### Matching a target mean nearest-neighbour distance within crystals of three elements

We search among 13 crystals of three elements for a crystal with a mean nearest-neighbour distance of 2.529 Å, within 0.020 Å. We calculate the mean nearest-neighbour distance for one candidate at a time with GFN1-xTB in tblite.

The table below lists the mean atomic mass, which we know in advance for all candidates.

```
candidate,mean atomic mass (u)
Ga4SbAs3 (Pm),78.2
Al3BP4 (Amm2),27.0
ZrSi6C7 (I-4m2),24.6
Cu3AuCl4 (I4/mmm),66.2
B2PN (P-4m2),16.7
HfTi3N4 (R-3m),47.3
Al3Ga4P7 (R3m),41.2
Si2GeSn (P-6m2),61.9
Si3Ge2Sn (Imm2),58.0
GaInAs2 (P-4m2),83.6
Ga3In2P5 (C2),59.4
Ga5SbP4 (Imm2),59.4
NbSi3C4 (P-4m2),28.2
```

The choice follows a trend from earlier results: among crystals of three elements, a higher mean atomic mass mostly comes with a larger mean nearest-neighbour distance.

The search begins with Al3BP4, which yields 2.241 Å.

A higher mean atomic mass should raise the result, so we calculate HfTi3N4, with 47.3 u, and find 2.101 Å.

The rule of thumb fails for HfTi3N4, whose result lies further from the target. The mean atomic mass alone thus does not determine the result, and we continue. Since the result is too low, the next candidate has a higher mean atomic mass. Ga4SbAs3 (78.2 u) gives 2.515 Å.

This makes it the crystal sought, and the search stops here.